**Which of the crystals that contain arsenic has the wanted longitudinal speed of sound**

Our search covers 11 crystals that contain arsenic. The target is a longitudinal speed of sound of 4.8 km/s with a tolerance of 0.1 km/s. Each step is one calculation with PET-OMAD-S in UPET. Each candidate comes with a known mean atomic mass, as listed here.

| candidate | structure | mean atomic mass (u) |
|---|---|---|
| Ga5SbAs2P2 | R3m | 68.2 |
| YCuAs2 | P4/nmm | 75.6 |
| Al5InAs3P3 | Pm | 47.3 |
| Al4Ga3As2P5 | R3m | 44.4 |
| Al2In6AsP7 | P3m1 | 64.7 |
| AlGaIn2As3P | Cm | 72.8 |
| ZnAl4As4S | R3m | 50.5 |
| AlGa2InSbAs3 | Pmm2 | 78.5 |
| GaInAsP | Pmm2 | 72.6 |
| WAs | I4_1md | 129.4 |
| Ta2AsP | Pc | 116.9 |

In earlier results for crystals that contain arsenic, crystals with a higher mean atomic mass mostly show a lower longitudinal speed of sound. The choice of candidate follows this trend.

We start the search with GaInAsP and obtain 4.6 km/s. We are below the target, so the next crystal should have a lower mean atomic mass. Ga5SbAs2P2 fits, with 68.2 u, and gives 4.8 km/s. We are now within the tolerance, so this is the crystal the search was meant to find.